The question is which share of B replaced by Ga gives BP (zinc blende) a volume per atom of 15.4 Å³, allowing a deviation of 0.4 Å³. I answer it with UPET 0.3.1, at the PET-MAD-S 1.6 level. Calculations can be done at 0, 25, 50, 75 and 100 % and at no other settings.

The first run, at 75 %, gives 17.8 Å³. This lies too high, but from one point I cannot tell which way the setting should move. A second run at 50 % gives 15.6 Å³. This meets the target of 15.4 Å³ within the tolerance, so no further run is needed.